## Which of the crystals that contain oxygen has the elastic constant C11 we need

Goal: find, among 9 crystals that contain oxygen, a crystal whose elastic constant C11 is 102.2 GPa give or take 8.0 GPa. Method: MACE-MPA-0, code: MACE, one crystal per run. Earlier calculations give the formation energy for each candidate, as listed below.

\begin{tabular}{lr}
\hline
candidate & formation energy (eV/atom) \\
\hline
LiRhO2 (R-3m) & -1.33 \\
Zn4SiSnO8 (I-4) & -1.84 \\
Y3MgO (Pm-3m) & -1.26 \\
Zn2GeO3 (P3m1) & -1.31 \\
ZrNbO4 (P-4m2) & -2.95 \\
Y2GaInO6 (P-3m1) & -2.45 \\
Ba2SrHf3O9 (P4/mmm) & -3.53 \\
Sc4O (Pm-3m) & -1.17 \\
NaLiLu2O4 (I-4m2) & -3.08 \\
\hline
\end{tabular}

Earlier results tell us that for crystals that contain oxygen, the elastic constant C11 is mostly lower when the formation energy is higher. That guides the choice here.

For ZrNbO4, the first candidate, the elastic constant C11 is 314.8 GPa. The result is above the target. We move to a higher formation energy and pick Sc4O (-1.17 eV/atom), which gives 104.5 GPa. That meets the target of 102.2 GPa within the tolerance, and the search stops here.